# Tuning Zn2CdO3 (Cm) to a chosen formation energy by varying the share of Zn replaced by Mg

The question here is at which share of Zn replaced by Mg the formation energy of Zn2CdO3 (Cm) reaches -1.4665 eV/atom, within 0.0400 eV/atom. We answer it with PBE calculations in Quantum ESPRESSO. Runs can be done at 0, 25, 50, 75 and 100 %, but not at any setting in between or beyond.

The first run, at 100 %, gives -2.0590 eV/atom. The value from the first run, taken at one end of the settings, is too low. Settings on one side are all that is left to try. Next comes 50 %, giving -1.6577 eV/atom. A linear estimate from the last two runs points to about 26 %. We use 25 %, the nearest setting we can run, and obtain -1.4539 eV/atom. This lies within the tolerance, and we stop here after three runs.

Here is the full list of runs, kept in the order in which we made them.

```
share replaced (%)  formation energy (eV/atom)
100                                    -2.0590
50                                     -1.6577
25                                     -1.4539
```